Among 10 crystals of space group P-4m2, we seek one whose band gap equals 1.46 eV within 0.07 eV, evaluating the candidates one after another with LDA in FLEUR MaX-R8.1. All structures had previously been relaxed with PBE, a different method from the one used for the properties.

The following table collects the mean atomic mass, which is known in advance for all candidates.

```
candidate	mean atomic mass (u)
GeSiC2	31
Ga6BiSbAs4	87
MgHgS2	72
TiNbO4	34
MgZnO2	30
LaNbO4	49
Hg2SeS	128
NbAlO4	31
Ca2Sn3Pb3	132
Ca2Pb3Sb3	133
```

For crystals of space group P-4m2, earlier results indicate that the band gap is mostly smaller where the mean atomic mass is higher, and the search made use of this.

1. The first calculation, for Ga6BiSbAs4, yields 0.00 eV.
2. With the result too low, the search moves to MgZnO2, whose mean atomic mass of 30 u is lower, and obtains 1.82 eV.
3. From the last two results, a linear estimate suggests a mean atomic mass of about 41 u. Among the remaining crystals, TiNbO4 (34 u) lies nearest and gives 0.00 eV.
4. The value falls short of the target, so the next candidate has a lower mean atomic mass. This is GeSiC2, with 31 u, and it gives 1.45 eV.

That places it within the tolerance, and the search concludes after four runs.